Runs with PBEsol in Quantum ESPRESSO search for the biaxial strain in the (001) plane that brings the minimum direct gap of BaWO4 (I4_1/a) to 4.730 eV, within 0.004 eV. At -2.25, -1.5, -0.75 and 0 % a run is possible, and at no other setting.

A first calculation at 0 % returns 4.704 eV. Already at an end of the range, the first run gave a value that is too low. That leaves settings on one side only. Next is -1.5 %, which gives 4.756 eV. A straight line through the last two runs reaches the target near -0.75 %. The nearest available setting is -0.75 %, which gives 4.729 eV. This lies within the tolerance. Done in three runs.